Target: a maximum zone-centre phonon frequency without LO shift of 322.00 cm⁻¹ ± 20.00 cm⁻¹. Candidates: 11 crystals of two elements. Method: PET-OMat-S, UPET, one candidate per run.

Known mean atomic mass of the candidates:

| candidate | mean atomic mass (u) |
|---|---|
| TaSi2 (P6_222) | 79 |
| Si7C3 (I-4m2) | 23 |
| Bi3Sb (Pm) | 187 |
| MnCo2 (CdI2 type) | 58 |
| GaIn3 (Cmmm) | 104 |
| In3Ni2 (P-3m1) | 92 |
| CoB (Cmcm) | 35 |
| FeW3 (R-3m) | 152 |
| CuSn (P4/nmm) | 91 |
| Mn2Pt (Immm) | 102 |
| TaW2 (P-3m1) | 183 |

Within crystals of two elements, the mean atomic mass and the maximum zone-centre phonon frequency without LO shift have so far tended to move in opposite directions, those with a higher mean atomic mass mostly having a lower maximum zone-centre phonon frequency without LO shift. This informs the selection. First to be calculated is In3Ni2, with 208.91 cm⁻¹. Since the value lies below the target, MnCo2 is chosen for its lower mean atomic mass of 58 u. Its result is 313.24 cm⁻¹. The result matches the target of 322.00 cm⁻¹, so this crystal is the one looked for, found after two runs.